Take MnFe2Ni9 (Cmmm). Which biaxial strain in the (100) plane gives it a maximum atomic spin moment of 3.538 μB, to within 0.007 μB? We'll find out by running PBEsol in CP2K 2026.2. We can't pick any setting we like. We can run at -1.5, 0, +1.5 and +3 %, and only there.

We start at 0 %. That gives 3.489 μB. The value is too low. To see which way it moves, we need a second run. At +1.5 % it's 3.537 μB. That is within the tolerance. We stop here.